At which biaxial strain in the (0001) plane does the minimum direct gap of GaIn3Se3S (P3m1) reach 0.74 eV, to within 0.04 eV? Calculations with r2SCAN+D3(BJ) in VASP 6.6.1 answer the question. The available runs cover -2, -1, 0, +1 and +2 % and nothing in between.

A first run at 0 % returns 0.96 eV. That is too high, and a single run does not show which way to go, so a second run follows at −1 %. It gives 1.16 eV. A straight line through the last two runs reaches the target at about +1.1 %. The nearest available setting is +1 %, which gives 0.77 eV. The value meets the target of 0.74 eV within the tolerance. The search is complete after three runs.

The table below lists every run described above, in the order in which it was made.

```json
[
  {"strain (%)": 0, "minimum direct gap (eV)": 0.96},
  {"strain (%)": -1, "minimum direct gap (eV)": 1.16},
  {"strain (%)": 1, "minimum direct gap (eV)": 0.77}
]
```